For GaInAu2O4 (C2/m), a density of 10.09 g/cm³ is wanted, with a tolerance of 0.01 g/cm³. The strain along [001] under uniaxial stress is changed from run to run, and the density is calculated each time with r2SCAN in the unnamed plane-wave code. Calculations can be run only at the following settings: -3, -2, -1 and 0 %.

First, the calculation is run at 0 %, giving 10.00 g/cm³.

The result obtained so far is too low. This can be corrected by using the fact that stretching a crystal usually lowers its density. On that basis −2 % is chosen, giving 10.09 g/cm³.

The result is close enough to the target, 10.09 g/cm³, and no further runs are needed. In total, two runs were made.